The band gap of MoS2 (P6_3/mmc) is to be brought to 0.667 eV, within 0.005 eV, by choosing the biaxial strain in the (0001) plane. Each run is an LDA (VWN) calculation in FLEUR MaX-R8.1. The crystal structures had previously been relaxed with PBE+D3(BJ). The available settings are -2, -1, 0, +1 and +2 %. Runs cannot be performed anywhere else.

Run 1 at 0 %: 0.688 eV. Since the result exceeds the target and one run gives no direction, we next try +1 % and obtain 0.664 eV. This is within the tolerance of the target, so the search ends here.